The goal is a minimum direct gap of 1.8 eV, within 0.1 eV. The candidates are 15 sheets that contain sulfur. We compute them one by one using PBE+D3(BJ) in VASP 6.6.1. We start from what earlier calculations give us. That is the mean nearest-neighbour distance of every candidate, listed below.

| candidate | form | mean nearest-neighbour distance (Å) |
|---|---|---|
| Pt3SnSe6S2 | 2 layers | 2.48 |
| ZnPS3 | single layer | 2.14 |
| ZrSeS | parallel, S over Zr | 2.60 |
| ZrTiSn2S8 | single layer | 2.48 |
| W5Se4S6 | single layer | 2.44 |
| Pt3SnS8 | 2 layers | 2.41 |
| Pt4SeS7 | 2 layers | 2.40 |
| SnSeS | parallel, S over S | 2.64 |
| P2S3 | 2 layers | 2.14 |
| Zr2TiSe3S3 | 2 layers | 2.51 |
| PtSeS | turned 180°, S over Pt | 2.44 |
| W3TeS5 | single layer | 2.44 |
| Al2SeS | parallel, Se over a hollow | 2.38 |
| ZrHf3Se7S | single layer | 2.63 |
| SnS2 | parallel, S over Sn | 2.58 |

Here is a rule of thumb for sheets that contain sulfur. When the mean nearest-neighbour distance is larger, the minimum direct gap is mostly smaller. Earlier results support this, and we use it to choose.

Take ZrTiSn2S8 first. It gives 1.0 eV. The value is below the target. Next comes a crystal with a smaller mean nearest-neighbour distance: Al2SeS, at 2.38 Å. Its result is 2.5 eV. Above target. We go to W5Se4S6, with its larger mean nearest-neighbour distance of 2.44 Å, and get 1.8 eV. That is close enough to the target. This crystal is the one, and it took three runs to find.